Our task is to find the pressure at which LaZn2 (Imma) has a lattice parameter c of 6.715 Å, within 0.030 Å. Calculations with PBEsol, run in VASP 6.6.1, will answer it. The choice is restricted to 0, 2, 4 and 6 GPa, since these are the only settings at which a run can be made.

The first run, at 0 GPa, gives 7.270 Å. So far the value is too high. Physics gives a clear hint here: pressure usually shortens the lattice parameters. Following that hint, we move to 4 GPa and obtain 6.804 Å. Since we are closer but not yet there, the next run goes further, to 6 GPa. It gives 6.696 Å. The search is finished, since this value is close enough to 6.715 Å. It took three runs.

Here are all the runs from this section, arranged in the order in which they were performed.

```
pressure (GPa)  c (Å)
0               7.270
4               6.804
6               6.696
```